**Searching crystals that contain zirconium for a given formation energy**

Among 11 crystals that contain zirconium, one is sought whose formation energy is -2.3562 eV/atom, within 0.1000 eV/atom. Each candidate is calculated in turn, using MACE-MPA-0 in MACE. Below, the mean nearest-neighbour distance of each candidate is given. All values stem from earlier calculations.

| candidate | mean nearest-neighbour distance (Å) |
|---|---|
| ZrSnPb2Se6 (Cm) | 2.64 |
| Ba2ZrSnSe6 (P4/mmm) | 2.85 |
| Sr3Zr2SnO9 (P4/mmm) | 2.24 |
| Zr4Hf3In (Pmm2) | 3.13 |
| ZrSiGe2 (Pmm2) | 2.53 |
| ZrSn2Pb3O9 (Amm2) | 2.12 |
| ZrZn4As2P2 (P4/mmm) | 2.49 |
| BaSrZrHfO6 (P4/nmm) | 2.26 |
| ZrTaNb2N4 (R-3m) | 2.22 |
| ZrGeO3 (Pnma) | 2.08 |
| ZrTe (Pnma) | 2.89 |

Earlier work on crystals that contain zirconium gives a rule. A larger mean nearest-neighbour distance mostly means a higher formation energy. The search follows this rule. The search begins with ZrTe, which gives -0.8989 eV/atom. The value is too high. So the search moves to a smaller mean nearest-neighbour distance. The next candidate is ZrZn4As2P2 (2.49 Å), which gives -0.2803 eV/atom. The result for ZrZn4As2P2 goes the wrong way. The mean nearest-neighbour distance is therefore not the only factor. The search continues. Since the value is too high, the next candidate should have a smaller mean nearest-neighbour distance. For ZrSn2Pb3O9 (2.12 Å), the result is -1.8894 eV/atom. The result is too high. The next candidate is ZrGeO3, with a smaller mean nearest-neighbour distance of 2.08 Å. It gives -2.4180 eV/atom. That matches the target. No further crystal needs to be checked.